For Si3Ge (Cm), we look for the strain along [001] under uniaxial stress that gives a transverse strain of -0.49 % within 0.05 %. The transverse strain is calculated with Tersoff, using LAMMPS 22 Jul 2025. For this question, the set of allowed settings is fixed: -2, -1, +1 and +2 %.

We start at -1 %. The result is 0.25 %. At this point the result is too high. It is known that a crystal that is stretched in one direction usually shrinks across it. Applying this, the next setting is +1 %, and the run gives -0.26 %. A straight line through the last two runs reaches the target at about +1.9 %. The nearest available setting is +2 %, and it gives -0.51 %. This result is within the tolerance, and the search ends after three runs.